# Finding the biaxial strain in the (001) plane that gives ScAl2InN4 (I-4) a chosen density

For ScAl2InN4 (I-4), the density depends on the biaxial strain in the (001) plane. The search seeks a density of 4.520 g/cm³, within 0.005 g/cm³. The calculations use VASP with PBEsol. Calculations are available only at -3, -2, -1 and 0 %.

The search starts at 0 %. This gives 4.494 g/cm³. So far the value was too low. The search moved to -2 % because stretching a crystal usually lowers its density. This run gave 4.557 g/cm³. A straight line through the last two runs reaches the target at about -0.8 %. The nearest available setting is -1 %. It gives 4.523 g/cm³. This is within the tolerance, and the search ended.